## Search for the share of Ga replaced by Al that gives Ga3In2SbAs4 (Cm) the wanted density

At which share of Ga replaced by Al does the density of Ga3In2SbAs4 (Cm) reach 5.123 g/cm³, within 0.060 g/cm³? This was determined with PET-OMAD-S calculations in UPET 0.3.1. At 0, 33.3, 66.7 and 100 %, and at no other setting, runs could be performed.

At 33.3 %, the initial value is 5.224 g/cm³. A second run at 0 % is needed, since the first value lies above the target and says nothing about the direction. It returns 5.503 g/cm³. The last step went the wrong way, so the next run is at 100 %, on the other side, and gives 4.665 g/cm³. The target lies between the results at 33.3 % and 100 %, so the next run is at 66.7 %, between the two, and gives 4.936 g/cm³. The settings 33.3 % and 66.7 % are neighbours among those available, and the target of 5.123 g/cm³ lies between their results. Neither result is within the tolerance, however. The closer of the two is 33.3 %, with 5.224 g/cm³, and a straight line between the two results reaches 5.123 g/cm³ at about 45 %.